Target transverse strain of Ga2TeSe (P-6m2): determination of the strain along [1-100] under uniaxial stress

The strain along [1-100] under uniaxial stress is sought at which Ga2TeSe (P-6m2) has a transverse strain of 0.34 % within 0.04 %. Each run is a PBE+D3(BJ) calculation in GPAW 26.7.0. The choice of setting is restricted to -1.6, -0.8, +0.8 and +1.6 %.

At +1.6 %, the first result is −0.36 %. So far the value is too low, and a crystal that is stretched in one direction usually shrinks across it. This points to +0.8 %, which gives −0.18 %.

A straight line through the last two runs reaches the target at about −1.51 %. The nearest available setting, −1.6 %, gives 0.36 %. This meets the target within the tolerance, and no further runs are needed.